A target band gap among crystals that contain oxygen

Using PBEsol in Quantum ESPRESSO, the band gap is calculated candidate by candidate until one of the 9 crystals that contain oxygen comes within 0.1 eV of 1.9 eV. Earlier calculations give the formation energy for every candidate, as listed here.

| candidate | structure | formation energy (eV/atom) |
|---|---|---|
| Sc4AlGa3O12 | R3 | -2.878 |
| TiSi3O8 | Cmmm | -2.824 |
| BaSrCrO3 | Imm2 | -2.332 |
| CoPtSeO | R3m | -0.339 |
| AlGaCu2O4 | Imm2 | -1.743 |
| NaCaHfNbO6 | F-43m | -2.954 |
| TiRuO4 | P2_1/c | -1.914 |
| ZnAlGaO4 | R3m | -2.104 |
| Mn3CuO4 | R-3m | -1.097 |

For crystals that contain oxygen, earlier results suggest that the band gap is mostly smaller where the formation energy is higher. Candidates are chosen with this in mind.

A first calculation for CoPtSeO yields a band gap of 0.0 eV. The result falls short of the target. Moving to a lower formation energy, the next candidate is AlGaCu2O4 (-1.743 eV/atom), which gives 1.5 eV. A straight line through the last two results puts the target at a formation energy of about -2.117 eV/atom. Of the remaining candidates, ZnAlGaO4 comes nearest (-2.104 eV/atom), and it gives 1.9 eV. That makes it the crystal sought, and the search stops after three runs.